For FeMoBiP (P3m1), the shear strain between [0001] and [1-100] is sought at which the mean nearest-neighbour distance comes to 2.391 Å within 0.001 Å. The runs use PBEsol in VASP. Calculations are available only at the following settings: 0, +1.12, +2.25 and +3.38 %.

The run at 0 % comes first and gives 2.418 Å.

A value that is too high at an extreme setting leaves one direction open. The search moves to +1.12 %, which gives 2.409 Å.

Drawing a straight line through the last two results puts the target near +3.4 %. At +3.38 %, the nearest setting, the value is 2.391 Å.

The result meets the target of 2.391 Å within the tolerance, so no further run is needed. The search took three runs.